Crystals of space group Pmma screened for a target density

We search 9 crystals of space group Pmma for a density of 8.5 g/cm³, within 0.2 g/cm³. Each candidate needs its own calculation. These use SevenNet-l3i5 in SevenNet. We already have the mean atomic mass of each candidate. The table shows these values.

```
candidate  mean atomic mass (u)
Co2CuGe2                   65.3
Sr2ZrHfO6                  54.1
CrFeTe2                    90.8
HfNi2Si                    81.0
PtW                       189.5
TaNbP2                     84.0
Sr2SiGeO6                  37.2
HfNiSi2                    73.3
LiW                        95.4
```

The choice is guided by earlier results for crystals of space group Pmma. In those, the mean atomic mass and the density mostly increase together. A higher mean atomic mass therefore points to a higher density.

First comes HfNi2Si. The calculated density is 9.9 g/cm³. We are above the target. Next is Co2CuGe2, with a lower mean atomic mass of 65.3 u. Its result is 8.4 g/cm³. The result is close enough to the target. This crystal is the answer.